**Finding a crystal with a set minimum direct gap among crystals of space group Cm**

Which of 9 crystals of space group Cm had a minimum direct gap of 1.1 eV, within 0.1 eV? We calculated one candidate after another with LDA in VASP 6.6.1.

Earlier calculations had given the volume per atom for every candidate, as listed below.

| candidate | volume per atom (Å³) |
|---|---|
| TiZnMoO6 | 11.240 |
| In2Cd3SiO8 | 12.668 |
| Sc2AlGaO6 | 10.170 |
| HfSiC2 | 11.678 |
| MgGe2SnN4 | 13.028 |
| HfTi2Pb3O9 | 12.557 |
| AlGa3P4 | 19.778 |
| CdH2O2 | 9.368 |
| GaIn3Te2Se2 | 30.046 |

For crystals of space group Cm, a larger volume per atom had mostly come with a smaller minimum direct gap in earlier results, so the search followed that trend. The minimum direct gap of HfSiC2, the first candidate, was 0.8 eV. To bring the value up, we picked Sc2AlGaO6, with a smaller volume per atom of 10.170 Å³, and obtained 4.1 eV. A linear estimate from the last two results gave a volume per atom of about 11.541 Å³. The closest remaining candidate was TiZnMoO6 (11.240 Å³), which gave 2.1 eV. The results from three runs and the search rule narrowed the volume per atom of the wanted crystal to between 11.240 Å³ and 11.678 Å³. No untried candidate fell inside those bounds, so the search ended without a find. The closest value obtained was 0.8 eV, for HfSiC2.